Using CP2K 2026.2 with optB88-vdW, we search for the biaxial strain in the (010) plane at which the mean nearest-neighbour distance of Ta2Nb2AsP3 (Cm) equals 2.534 Å within 0.002 Å. Calculations are possible at -2.4, -1.2, 0, +1.2 and +2.4 %, but not at any setting in between.

The first run, at 0 %, gives 2.558 Å.

Our value is too high. It is known that stretching a crystal usually moves its atoms apart, so the search continues with -2.4 %. This gives 2.535 Å.

The target of 2.534 Å is met within the tolerance, and the search ends here.